**Finding the biaxial strain in the (0001) plane at which Si3Ge5 (P3m1) reaches a target mean nearest-neighbour distance**

The question here is at which biaxial strain in the (0001) plane the mean nearest-neighbour distance of Si3Ge5 (P3m1) reaches 2.4160 Å, within 0.0010 Å. Calculations with AM05 in VASP 6.6.1 are used to answer it. Only the settings 0, +1, +2 and +3 % were available for the runs.

Starting at +2 %, the calculation gives 2.4326 Å. It is known that stretching a crystal usually moves its atoms apart. With the present value too high, the next run therefore uses 0 %, which yields 2.4156 Å. With this value inside the tolerance, the search is complete after two runs. Exactly 2.4160 Å would follow, by interpolation between the runs, at about +0.05 %.